The question is which of 8 crystals that contain titanium has a formation energy of -0.7796 eV/atom, within 0.1000 eV/atom. The formation energy is calculated for one candidate at a time, with PBEsol in VASP.

The following table lists the mean nearest-neighbour distance of the candidates. Each value is taken from earlier calculations.

| candidate | structure | mean nearest-neighbour distance (Å) |
|---|---|---|
| Ti3Al2W | P4/mmm | 2.72 |
| TiAl2Cu | Pmn2_1 | 2.59 |
| HfTi2TaO8 | C2/m | 1.99 |
| LiTiS2 | R-3m | 2.47 |
| TiSi | NiAs type | 2.56 |
| TiAl2W | Cmmm | 2.73 |
| LuTi3N4 | Pm-3m | 2.17 |
| Mg2ZrTiO6 | I4mm | 1.92 |

We use a rule from earlier results for crystals that contain titanium. In these crystals, the formation energy mostly rises with the mean nearest-neighbour distance. So a larger mean nearest-neighbour distance points to a higher formation energy.

The first crystal tried is TiAl2W. The result is -0.2067 eV/atom.

The value lies above the target. So the next candidate should have a smaller mean nearest-neighbour distance. We take TiAl2Cu, whose mean nearest-neighbour distance is 2.59 Å. The result is -0.3005 eV/atom.

The result is too high. The search moves to a smaller mean nearest-neighbour distance. The next candidate is TiSi, at 2.56 Å. It yields -0.4134 eV/atom.

The value is too high. We therefore choose a crystal with a smaller mean nearest-neighbour distance. That crystal is LiTiS2, with 2.47 Å. It gives -1.4908 eV/atom.

The guiding rule and the results so far point to a mean nearest-neighbour distance between 2.47 Å and 2.56 Å. Among the untried candidates, none falls in this interval. The search therefore ends here. Of all the results, TiSi's value of -0.4134 eV/atom came closest.